A prescribed mean nearest-neighbour distance for Ta2VMn (P2/m) and the biaxial strain in the (001) plane required to reach it

Calculations with vdW-DF-cx, performed with SIESTA, are used to establish at which biaxial strain in the (001) plane the mean nearest-neighbour distance of Ta2VMn (P2/m) comes to 2.6245 Å within 0.0030 Å. The settings open to calculation are restricted to -2, -1, 0, +1 and +2 %.

The search is begun at 0 %, where 2.6094 Å is obtained.

Because the current result is too low and stretching a crystal usually moves its atoms apart, the search proceeds to +1 %. The value found there is 2.6241 Å.

The tolerance is thereby met, and no further runs are needed.